The aim is a crystal among 9 crystals of three elements whose Debye temperature is 515 K, within 10 K. The Debye temperature is obtained with PET-MAD-S 1.6 in UPET for one candidate after another.

The candidates and their known mean atomic masses are:

```
candidate	structure	mean atomic mass (u)
HfTaAl4	F-43m	77.89
Pt4SiSn3	Pm	145.57
Al3SbAs2	I-4m2	58.76
ZrTi3Si4	Pmmm	43.40
MoTeS	F-43m	85.20
Zr4Si3Ge	P2/m	65.22
LiHfGe	I4/mmm	86.02
V2SeS	P-6m2	53.23
ScGaN2	P3m1	35.67
```

Earlier data on crystals of three elements show that the Debye temperature is mostly lower where the mean atomic mass is higher. This holds for crystals of three elements and directs the search.

1. For LiHfGe, the first candidate, the Debye temperature comes out as 344 K.
2. With the value too low, the next candidate is ZrTi3Si4, with a lower mean atomic mass (43.40 u). It yields 444 K.
3. Too low, so the search moves to a lower mean atomic mass. ScGaN2, with 35.67 u, gives 520 K.

This is the crystal that was looked for, and the search ends.